# Adjusting biaxial strain in the (11-20) plane to set the volume per atom of Li3P (P6_3/mmc)

The question was at which biaxial strain in the (11-20) plane the volume per atom of Li3P (P6_3/mmc) reached 14.67 Å³, within 0.03 Å³. It was answered with PBEsol calculations in VASP. Runs were available for -0.5, 0, +0.5 and +1 %, and only for these.

The first run, at 0 %, gave 14.47 Å³. It is known that stretching a crystal usually gives it more volume. With the value too low, +0.5 % was chosen next and gave 14.59 Å³. A linear estimate from the last two runs put the target at about +0.83 %. The run was made at +1 %, the closest setting available, and gave 14.72 Å³. The closest result was 14.72 Å³, obtained with +1 %. No setting fell within the tolerance: the neighbouring settings +0.5 % and +1 % gave results on either side of 14.67 Å³, and a straight line between them reached it at about +0.81 %.